Finding a target volume per atom among crystals of space group P3m1

This section looks for a volume per atom of 11.78 Å³, within 0.60 Å³, among 10 crystals of space group P3m1. We compute the volume per atom of each candidate separately, with LDA in GPAW. For all candidates, the mean atomic mass is known in advance. It is given below.

```
candidate    mean atomic mass (u)
CdHgS2                       94.3
ZnHg2S3                      93.8
AlGaSbAs                     73.3
ZrSeS                        67.4
TiTa5Al2C4                   87.9
Ga3In2AuSb6                 113.9
VMoSiC                       46.7
MgCdSe2                      73.7
ZrCo6Si4Ge2                  54.0
WMoB                         96.9
```

The choice follows a trend seen in earlier results for crystals of space group P3m1. Those with a higher mean atomic mass mostly have a larger volume per atom.

For ZnHg2S3, the first candidate, the volume per atom is 22.48 Å³. This is too high. So a crystal with a lower mean atomic mass is next: ZrCo6Si4Ge2, with a mean atomic mass of 54.0 u. It gives 11.82 Å³. This is the crystal that was sought.